The task is to find the pressure that gives Zn2SeS (R3m) a density of 4.70 g/cm³ within 0.01 g/cm³. Each run is a Stillinger-Weber calculation in LAMMPS. The set of possible settings is fixed: 0, 1, 2 and 3 GPa.

Starting at 0 GPa, the result is 4.68 g/cm³. So far the value is too low. The next setting follows from the fact that pressure raises the density, which points to 1 GPa. Its result is 4.74 g/cm³. Neither 0 GPa nor 1 GPa gets within the tolerance of the target value 4.70 g/cm³, although the target lies between their results and no setting lies between them. 0 GPa is nearer, at 4.68 g/cm³. Linear interpolation between the two gives about 0.3 GPa.